Finding the thickness of a film with (10-10) faces that gives HgTe (wurtzite) a target band gap

Goal: a band gap of 1.0 eV for HgTe (wurtzite), within 0.1 eV, by varying the thickness of a film with (10-10) faces. All runs use PBEsol in VASP 6.6.1. The available settings are 4, 8, 12 and 16 Å. Runs at other settings are not possible.

Run 1 at 12 Å: 0.4 eV. This is too low, and one run does not show which way to go, so a second run is made at 8 Å. It gives 0.7 eV.

The last step moved toward the target without reaching it. At 4 Å, further on, the result is 1.0 eV. The tolerance is met, which completes the search after three runs.

All runs from the steps above are collected here in the order of execution.

| thickness (Å) | band gap (eV) |
|---|---|
| 12 | 0.4 |
| 8 | 0.7 |
| 4 | 1.0 |